# Matching a wanted bulk modulus within crystals of space group P4mm

The task is to pick out, from 13 crystals of space group P4mm, one with a bulk modulus of 213.1 GPa within 6.0 GPa. The candidates are calculated singly with MACE-MPA-0 in MACE.

For each candidate, the volume per atom is known from calculations done before. The values are:

```
candidate     volume per atom (Å³)
FeBiSO2                     16.786
LiTi2Ag                     17.243
CeB5C                        9.515
BaPd2SbP                    23.602
MnZnAlCu                    13.190
MnCdCoSi                    13.708
TiTaNbRu3                   15.598
Sr2Pd4SbAs2P                20.686
Ti2Al3Co                    14.808
MnNi9PdPt                   11.934
Co3Ni3Ru2                   11.748
AlNiRuMo                    13.517
MnFeCoPd                    13.194
```

Earlier results for crystals of space group P4mm show that those with a larger volume per atom mostly have a lower bulk modulus. We use this to guide the choice.

First up is MnNi9PdPt, with a bulk modulus of 194.5 GPa. Too low. Going to a smaller volume per atom, we tried Co3Ni3Ru2 (11.748 Å³) and got 218.3 GPa. This is the one we were looking for, found after two runs.